Tuning NbN (WC type) to a chosen density of states near the Fermi level by varying the thickness of a film with (11-20) faces

For NbN (WC type), we look for the thickness of a film with (11-20) faces at which the density of states near the Fermi level comes to 0.613 states/eV per atom within 0.010 states/eV per atom. All runs use RPBE and are done in Quantum ESPRESSO. The crystal structures were relaxed beforehand with PBE. Runs can be done at 5.9, 8.9, 11.8 and 14.8 Å, but not at any setting in between or beyond.

A first calculation at 11.8 Å yields 0.423 states/eV per atom. That is too low, and one run does not show which way to go, so a second run is made at 14.8 Å. It gives 0.352 states/eV per atom. The direction was wrong. Going to the other side, at 8.9 Å, gives 0.551 states/eV per atom. The direction was right, but the step fell short. Continuing to 5.9 Å gives 0.612 states/eV per atom. This result is close enough, so no further runs are needed.